Which of the crystals that contain nickel had the wanted longitudinal speed of sound

We looked among 12 crystals that contain nickel for one whose longitudinal speed of sound came to 6.136 km/s, within 0.070 km/s, calculating one candidate after another with r2SCAN in VASP 6.6.1. The table below shows the mean nearest-neighbour distance for every candidate, taken from earlier calculations.

```
candidate     structure  mean nearest-neighbour distance (Å)
ScNiBi     half-Heusler                               2.6917
NiIr3Si8          Pm-3m                               2.3637
NiPd             P4/mmm                               2.6075
CoNi3        Cu3Au type                               2.4643
NiPt2Sn          P4/mmm                               2.7759
NiCuO2             Pmmm                               1.8808
LuNiBi     half-Heusler                               2.7545
AlNiCuIr           Pmmm                               2.5120
Fe3Ni             Fm-3m                               2.4681
TiNiSn     half-Heusler                               2.5583
FeNi3        Cu3Au type                               2.4842
Al3Ni5             Cmmm                               2.4294
```

Among crystals that contain nickel, a larger mean nearest-neighbour distance had mostly gone together with a lower longitudinal speed of sound in earlier results. The search made use of this.

1. LuNiBi was calculated first. Its longitudinal speed of sound came to 3.887 km/s.
2. That was too low, so the next candidate had a smaller mean nearest-neighbour distance: NiCuO2, with 1.8808 Å. It gave 6.147 km/s.

With that result, the search had found its crystal after two runs.